We want to find, among 13 nitrogen-doped crystals, one whose maximum gap near the Fermi level is 2.551 eV to within 0.100 eV. Each candidate is calculated in turn with PBEsol in VASP. We start from the change in volume per atom of each candidate, which earlier calculations provide, as shown in the following table.

```
candidate,crystal structure,defect,change in volume (%)
ScInCu2O4,P-3m1,"N-doped, cell of 32 atoms",0.312
ZnO,wurtzite,"N-doped, cell of 36 atoms",-0.125
Ba3Hf2SnO9,P-3m1,"N-doped, cell of 30 atoms",0.655
ZrO2,P4_2/mnm,"N-doped, cell of 24 atoms",0.853
LiAsO3,R-3,"N-doped, cell of 40 atoms",0.650
Mg2ZnO3,I4/mmm,"N-doped, cell of 30 atoms",-0.011
ZrSi3O8,C2,"N-doped, cell of 24 atoms",2.233
Ta2O5,Cmmm,"N-doped, cell of 28 atoms",-0.149
LiInO2,R-3m,"N-doped, cell of 28 atoms",0.585
Zr2HfGeO8,I-4,"N-doped, cell of 24 atoms",1.424
Al2CS,R3m,"N-doped, cell of 28 atoms",-1.677
SrBi2O6,P-31m,"N-doped, cell of 27 atoms",0.742
WMoO6,P4cc,"N-doped, cell of 32 atoms",0.583
```

Among nitrogen-doped crystals, a larger change in volume per atom has mostly gone together with a larger maximum gap near the Fermi level in earlier results. We use this to choose the next candidate. Starting with N-doped Al2CS, the maximum gap near the Fermi level is 0.975 eV. Below target. A candidate with a larger change in volume per atom is taken: N-doped Ta2O5, change in volume per atom = −0.149 %, giving 1.090 eV. Because the result is too low, we choose N-doped ZrO2 next, whose change in volume per atom of 0.853 % is larger. Its value is 2.592 eV. With this result the search is complete, as this crystal is the one we set out to find.